For Si4GeSn3 (Cmm2), the biaxial strain in the (001) plane is sought at which the volume per atom equals 25.07 Å³ within a tolerance of 0.03 Å³. The calculations use PBEsol in GPAW. At settings other than -0.8, 0, +0.8 and +1.6 %, no runs could be done.

The search begins at 0 %, where the result is 25.29 Å³. It is known that stretching a crystal usually gives it more volume. With the current value too high, the search therefore moves to −0.8 %, where the result is 25.06 Å³. This lies within the tolerance, and the search ends after two runs. Between the runs, exactly 25.07 Å³ is reached at an interpolated setting of about −0.765 %.